### Setting the band gap of Al2GaInO6 (Cm) by varying the biaxial strain in the (010) plane

The task is to find the biaxial strain in the (010) plane at which Al2GaInO6 (Cm) has a band gap of 2.75 eV, to within 0.02 eV. Each run uses PBEsol in VASP 6.6.1. Runs can only be done at -1.5, -0.75, 0, +0.75 and +1.5 %. Nothing in between is available.

We start at 0 % and obtain 2.66 eV. Too low so far, and one run alone gives no direction. At +1.5 %, the second run yields 2.49 eV. A straight line through the last two runs reaches the target at about −0.79 %. The nearest available setting is −0.75 %, which gives 2.74 eV. This meets the tolerance, which ends the search after three runs.